My aim in this section is to find the biaxial strain in the (0001) plane at which BiTe (P-3m1) attains a density of 8.005 g/cm³, to within 0.008 g/cm³. The calculations were done with PET-MAD-S 1.6+D3(BJ), using UPET. The available data are limited to the settings -1.6, -0.8, 0, +0.8 and +1.6 %.

The run at 0 %, with which I began, gives 8.029 g/cm³. The search has so far produced a value that is too high. As stretching a crystal usually lowers its density, the setting to try next is +0.8 %. Its result is 7.990 g/cm³. I have to conclude that none of the available settings is within the tolerance. The results for the neighbours 0 % and +0.8 % bracket the target of 8.005 g/cm³. Of these, +0.8 % comes closest, giving 7.990 g/cm³. A straight line through the two results would meet the target at roughly +0.49 %.